# A search among crystals that contain tantalum for a prescribed shear modulus

Objective: one of 11 crystals that contain tantalum with a shear modulus of 62.1 GPa, to within 4.0 GPa. Method: PET-OMat-S in UPET, one candidate per run.

The formation energy of the candidates, known from previous calculations, is listed below.

```
candidate          formation energy (eV/atom)
Zr2Ta3 (R-3m)                           0.130
TaNb7C2N2 (Pm)                         -0.668
Ta2Nb3C5 (P-6m2)                       -0.178
HfTaSi (Pnma)                          -0.685
Ta2WMoP4 (P3m1)                        -0.721
Zr2HfTaFe8 (P3m1)                      -0.252
TiTa2NbN4 (Pmm2)                       -1.299
TiTa2Co8Ir (Cm)                        -0.295
TaSi2Ge2C (Imm2)                        0.290
Ta2NbC3 (P-6m2)                        -0.429
TaCoSi2 (Pmmm)                         -0.219
```

The selection is guided by earlier results for crystals that contain tantalum: in these, the shear modulus mostly falls as the formation energy rises.

The first calculation, for TaCoSi2, yields 41.1 GPa. The last value lies below the target. Moving to a lower formation energy, Ta2NbC3 (-0.429 eV/atom) is calculated, and 61.5 GPa is obtained. As this result lies within tolerance of the target value, this crystal is the one sought.